## The Fermi velocity as a criterion for choosing among crystals of space group R-3m that contain cobalt

Which of 9 crystals of space group R-3m that contain cobalt has a Fermi velocity of 2.72 ×10⁵ m/s, within 0.08 ×10⁵ m/s? The Fermi velocity is calculated for one candidate at a time with PBEsol in the unnamed code.

Previous calculations supply the mean nearest-neighbour distance for all candidates. They are listed below.

```
candidate  mean nearest-neighbour distance (Å)
CoNiO2                                  1.8188
FeCo                                    2.4279
TiCo                                    2.4821
MgCoO2                                  2.0828
AlCoCu2                                 2.5324
CoRu                                    2.5479
CoPt                                    2.6230
CoCu3                                   2.4888
AlCoAg2                                 2.7252
```

For crystals of space group R-3m that contain cobalt, previous results link the two properties. A larger mean nearest-neighbour distance usually comes with a higher Fermi velocity. This guides the choice.

Starting with TiCo, we obtain 3.73 ×10⁵ m/s. The result exceeds the target. We therefore turn to MgCoO2, whose mean nearest-neighbour distance of 2.0828 Å is smaller. Its value is 1.43 ×10⁵ m/s. Since the value is too low, the next candidate should have a larger mean nearest-neighbour distance. For FeCo (2.4279 Å), the result is 2.66 ×10⁵ m/s. The tolerance is satisfied. The search ends with this crystal.